We look for the strain along [001] under uniaxial stress that gives BaSrHf2O6 (Pmm2) a minimum direct gap of 3.62 eV, to within 0.01 eV, using PBE in the unnamed code. We can run the calculations only at 0, +1.2, +2.4 and +3.6 %.

We start at 0 % and get 3.75 eV. The first run sits at an end of the available settings and comes out too high. That leaves settings on one side only. Next is +2.4 %, which gives 3.66 eV. A straight line through the last two runs reaches the target at about +3.5 %. The nearest available setting is +3.6 %, and it gives 3.62 eV. That is within the tolerance. The search takes three runs in total.